### Tuning the mean nearest-neighbour distance of CdZnS2 (P-4m2) by biaxial strain in the (110) plane

CdZnS2 (P-4m2), mean nearest-neighbour distance. Want 2.4742 Å, within 0.0006 Å. Will scan biaxial strain in the (110) plane. RPBE calculations in SIESTA 5.4.2. The available settings are -1, -0.5, 0, +0.5 and +1 %. Nothing in between can be run.

Started at 0 %. Result: 2.4682 Å. The result is too low. From physics, stretching a crystal usually moves its atoms apart. So the search goes to +0.5 %. It gives 2.4710 Å.

A line through the last two points hits the target near +1.07 %. Closest option is +1 %. Got 2.4738 Å. Close enough to 2.4742 Å. Search done after three runs.